Problem: at which pressure does the mean nearest-neighbour distance of AlRh (CsCl type) reach 2.592 Å, to within 0.002 Å? We answer this with PBE calculations in CP2K. Keep in mind that calculations are available only at 0, 2.5, 5, 7.5 and 10 GPa, so the answer has to be one of these settings.

The first run, at 0 GPa, gives 2.603 Å. So far the result is too high. Recall that pressure usually brings the atoms closer together. Following that, we try 5 GPa next and obtain 2.582 Å. From the last two runs, a linear estimate gives roughly 2.6 GPa. The closest available choice is 2.5 GPa, where we find 2.592 Å. The result lies within the tolerance, and we are done.